**Solution: tuning the density of LaAlO3 (R-3c) through the biaxial strain in the (10-10) plane**

Question: for which biaxial strain in the (10-10) plane is the density of LaAlO3 (R-3c) equal to 6.393 g/cm³, within 0.010 g/cm³? I settle it with calculations at the HSE06 level in VASP 6.6.1. Only the following settings can be computed: -1, 0, +1 and +2 %.

The first run, at 0 %, gives 6.556 g/cm³. The result is too high. I know that stretching a crystal usually lowers its density, so the next setting is +1 %. It gives 6.488 g/cm³. A straight line through the last two runs reaches the target at about +2.4 %. The nearest available setting is +2 %, which gives 6.395 g/cm³. This is within the tolerance, so the search ends here after three runs.